We want the biaxial strain in the (001) plane at which Al3Ga5N8 (Cm) has a minimum direct gap of 2.397 eV, within 0.020 eV. The calculations for this are done with PBE in Quantum ESPRESSO. For this question, the runs are limited to -2.4, -1.2, 0, +1.2 and +2.4 %. Other settings cannot be computed here.

The first run, at 0 %, gives 2.557 eV. We are above the target, and one run is not enough to know the direction. So the next run is at −1.2 %, and it gives 2.617 eV. A straight line through the last two runs reaches the target at about +3.2 %. The nearest setting available is +2.4 %, and it gives 2.210 eV. A linear estimate based on the last two runs points to about +0.7 %. At +1.2 %, the nearest available setting, the result is 2.395 eV. This is close enough to 2.397 eV: +1.2 % gives 2.395 eV. In total, we made four runs.

The table below lists every run described above, in the order in which it was made.

| strain (%) | minimum direct gap (eV) |
|---|---|
| 0 | 2.557 |
| −1.2 | 2.617 |
| 2.4 | 2.210 |
| 1.2 | 2.395 |